Searching among crystals that contain platinum for a chosen mean nearest-neighbour distance

We want to find, among 9 crystals that contain platinum, one whose mean nearest-neighbour distance is 2.864 Å to within 0.020 Å. Each candidate is calculated in turn with HSE06 in the unnamed plane-wave code.

Below we list the mean atomic mass of all candidates, which is already known.

```
candidate   structure  mean atomic mass (u)
Ni2Pt2SiGe       P4mm                101.38
NiPtSiGe       Pmn2_1                 88.62
FeCoNi4Pt3         Cm                103.87
TiAlPt2        P4/mmm                116.25
Pt4W             I4/m                192.83
ZrPtGe2        P4/nmm                107.89
Pt2Rh          I4/mmm                164.36
Au3Pt          I4/mmm                196.50
Ag3Pt          I4/mmm                129.67
```

Since earlier results for crystals that contain platinum show that a higher mean atomic mass mostly goes with a larger mean nearest-neighbour distance, this trend serves as a guide in the search. The first candidate is ZrPtGe2, and its mean nearest-neighbour distance comes out as 2.695 Å. The result is too low. Following the rule of thumb, we pick Ag3Pt, which has a higher mean atomic mass of 129.67 u, and obtain 2.865 Å. The result agrees with 2.864 Å within the tolerance, so this is the crystal that was sought.